### The thickness of a film with (10-10) faces at which Ta2C (CdI2 type) reaches a target mean nearest-neighbour distance

We look for the thickness of a film with (10-10) faces at which the mean nearest-neighbour distance of Ta2C (CdI2 type) reaches 2.167 Å within 0.002 Å, and answer this with PBE calculations in GPAW. The available settings are 5.4, 8.1, 10.8 and 13.5 Å, and no others.

We start at 5.4 Å and obtain 2.127 Å. A first result below the target at the outermost setting leaves only one direction open. The search therefore turns to 8.1 Å and finds 2.152 Å.

We move further in the same direction, to 13.5 Å, since the last step falls short. This yields 2.168 Å. This is close enough to the target of 2.167 Å, which ends the search after three runs.